**Finding the biaxial strain in the (010) plane that gives HfTi3O8 (Cmmm) a target in-plane stress**

For HfTi3O8 (Cmmm), we seek the biaxial strain in the (010) plane at which the in-plane stress equals 8.445 GPa within 0.900 GPa, using PBEsol calculations in VASP 6.6.1. For reference, the available settings are -1.5, -0.75, +0.75 and +1.5 %, and no others.

A first run is made at -0.75 %. The result is -4.877 GPa. The current value is too low. From physics, more stretching needs more tensile stress, so the search steps to +0.75 %. This gives 4.512 GPa.

A straight line through the last two runs reaches the target at about +1.38 %. The nearest available setting is +1.5 %, which gives 8.681 GPa. The result meets the target within the tolerance, which ends the search after three runs.